### Adjusting the pressure until ZnTe (zinc blende) has the required density

The question is which pressure gives ZnTe (zinc blende) a density of 6.042 g/cm³, to within 0.020 g/cm³. I answered it with PBEsol calculations in VASP 6.6.1. Runs are only available at 0, 1.5, 3 and 4.5 GPa.

Starting at 0 GPa: 5.736 g/cm³.

Since pressure raises the density and the value so far is too low, 3 GPa is the next setting to try. It gives 6.041 g/cm³. This is within the tolerance, and the search is done.